## Selecting from crystals of space group P2 by Young's modulus

This record asks which of 11 crystals of space group P2 has a Young's modulus of 137 GPa, to within 5 GPa. The Young's modulus is calculated for one candidate at a time with SevenNet-l3i5+D3(BJ) in SevenNet. The candidates and their formation energies, as obtained in earlier calculations, are as follows:

| candidate | formation energy (eV/atom) |
|---|---|
| LaYTa2O8 | -3.2943 |
| LaScTa2O8 | -3.2217 |
| YScTa2O8 | -3.2526 |
| HfSiO4 | -3.0445 |
| ScTaCl8 | -1.7168 |
| ScVCl8 | -1.4911 |
| ZrHfCl4F4 | -2.7705 |
| HfTiCl8 | -1.8095 |
| HfTiBr8 | -1.5150 |
| HfTiF8 | -3.5342 |
| HfTiI8 | -1.1438 |

The choice was guided by earlier results for crystals of space group P2: where the formation energy is higher, the Young's modulus is mostly lower.

Starting with ScVCl8, the calculated Young's modulus is 13 GPa.

As the result falls short of the target, the next candidate has a lower formation energy. LaYTa2O8 (-3.2943 eV/atom) yields 165 GPa.

Taking the last two results as points on a straight line places the target at a formation energy near -2.9621 eV/atom. With -3.0445 eV/atom, HfSiO4 is the nearest remaining candidate. It gives 36 GPa.

On a linear estimate the target corresponds to a formation energy of about -3.2401 eV/atom. Among those left, YScTa2O8 lies closest with -3.2526 eV/atom. Its result is 139 GPa.

This crystal meets the target within the tolerance, and the search finished after four runs.